Runs with PBEsol in Quantum ESPRESSO are made on 13 crystals of space group P3m1 that contain carbon, one candidate at a time, to find one with a density of 5.965 g/cm³ to within 0.300 g/cm³. Known values of mean atomic mass for all candidates:

```
candidate  mean atomic mass (u)
RbNaCO3                    28.1
Ta2VCN2                    75.5
NbMo3C2N2                  54.1
HfV2CN2                    53.4
TaSi3C4                    39.2
TiGeC2                     36.1
TiTaNbC3                   59.6
GePb4C                    152.2
WSiC2                      59.0
Nb3VC2N2                   47.7
TiW3C2N2                   81.4
NbWCO                      76.2
Si4SnC3                    33.4
```

As a guide: in earlier results for crystals of space group P3m1 that contain carbon, a higher mean atomic mass usually came with a higher density.

1. Starting with WSiC2: 8.576 g/cm³.
2. Above target, hence a candidate with a lower mean atomic mass: Si4SnC3, with 33.4 u, giving 4.021 g/cm³.
3. Linear estimate from the last two results: a mean atomic mass of about 44.3 u. The closest remaining candidate is Nb3VC2N2, at 47.7 u, which gives 7.614 g/cm³.
4. The last two results, joined by a straight line, point to a mean atomic mass of about 41.1 u. Running TaSi3C4 (39.2 u), the nearest remaining, gives 5.788 g/cm³.

This crystal is the one sought, and the search ends.